Searching among films with (100) faces for a chosen minimum direct gap

To find which of 14 films with (100) faces reaches a minimum direct gap of 0.629 eV within 0.100 eV, candidates are calculated in turn with PBEsol in CP2K 2026.2. The table below gives the mean nearest-neighbour distance of each candidate, taken from earlier calculations.

```
candidate,crystal structure,film,mean nearest-neighbour distance (Å)
Sc2GeTe4(100),I-4m2,8.9 Å,2.8056
La2Zn2SbAsO2(100),–,"8 Å, As at the surface",2.4079
LiAlBr4(100),Cmmm,16.8 Å,2.4638
HfO2(100),P4_2/nmc,10.7 Å,2.0086
In3Sb2As(100),I-4m2,9.1 Å,2.7483
HfGeO4(100),Cmmm,12.9 Å,1.9179
GeTe(100),–,"12 Å, Ge at the surface",2.7967
HfSnO4(100),Cmmm,6.8 Å,2.0114
Sr2TiO4(100),I4/mmm,9.7 Å,2.0900
CsCSN(100),Pnma,12.3 Å,1.8001
Pb2SeS(100),Pmn2_1,6.4 Å,2.7314
ZnGeN2(100),Pna2_1,10.8 Å,1.8668
Pb4TeSe2S(100),C2/m,14.2 Å,2.8812
SnPbTeS(100),Pmmn,8.7 Å,2.7777
```

The search is guided by a trend seen in earlier results for films with (100) faces, where a larger mean nearest-neighbour distance mostly comes with a smaller minimum direct gap.

1. The search starts with SnPbTeS(100). Its calculated minimum direct gap is 0.427 eV.
2. As the result falls short of the target, we turn to a crystal with a smaller mean nearest-neighbour distance, namely In3Sb2As(100) (2.7483 Å), which yields 0.550 eV.

With a result of 0.550 eV, In3Sb2As(100) meets the target of 0.629 eV. The search took two runs.